The target is a c-axis Drude plasma energy of 4.817 eV within 0.090 eV. Candidates are 14 crystals of space group I4/mmm that contain copper, calculated successively with PBE in VASP.

Previously calculated volumes per atom of the candidates are given below.

```
candidate  volume per atom (Å³)
Al3Cu                    15.202
CuPdSn                   17.190
NiCu3                    11.647
Co2Cu                    11.287
Co3Cu                    11.169
Co2NiCu                  11.166
NiCuSn                   15.165
Cu2Pt                    13.221
TlCu2S2                  19.794
CuAuSn                   18.782
Al2Co2Cu                 12.270
ScCu2                    15.320
Ni3Cu                    11.124
LaCu2Si2                 17.245
```

Earlier results for crystals of space group I4/mmm that contain copper show that a larger volume per atom mostly goes with a lower c-axis Drude plasma energy, which guides the choice.

First, CuPdSn is calculated: 4.923 eV.

Since the value lies above the target, we turn to LaCu2Si2, whose volume per atom is larger at 17.245 Å³. It gives 4.848 eV.

This crystal is the one sought, and the search ends.